## Which of the crystals of space group R3m has the wanted volume per atom

We searched 8 crystals of space group R3m for one with a volume per atom of 28.868 Å³, within 0.300 Å³, computing the volume per atom of each candidate in turn with PBE in VASP 6.6.1.

Below, each candidate is shown with its known mean atomic mass.

| candidate | mean atomic mass (u) |
|---|---|
| Cd3Pt2Sn | 141 |
| MgPtAs2 | 92 |
| ErZr4Fe5Sn5 | 94 |
| AlIn6As7 | 89 |
| SiSn3 | 96 |
| ScAuTeS | 100 |
| TiZnCO | 35 |
| Mg5Zn3Se8 | 59 |

The choice is guided by earlier results for crystals of space group R3m, in which a higher mean atomic mass mostly came with a larger volume per atom.

For SiSn3, the first candidate, the volume per atom is 32.210 Å³. This is too high, so we turned to a crystal with a lower mean atomic mass: AlIn6As7, whose mean atomic mass is 89 u, gives 28.701 Å³. With this the target of 28.868 Å³ is met within the tolerance, and this crystal is the answer.